### Search for the pressure that yields a target maximum zone-centre phonon frequency without LO shift in ZrHfN2 (P4/mmm)

The pressure required for the maximum zone-centre phonon frequency without LO shift of ZrHfN2 (P4/mmm) to reach 386.5 cm⁻¹, within a tolerance of 1.0 cm⁻¹, is located by a series of SevenNet-0 runs in SevenNet 0.13.0. Runs could be performed at 0, 3, 6 and 9 GPa only.

The search is started at 0 GPa, where 370.2 cm⁻¹ is obtained.

The value from the first run at an extreme setting was found to be too low, which left settings on one side only. 6 GPa was taken next and gave 386.4 cm⁻¹.

This result is within the tolerance, so the search was concluded.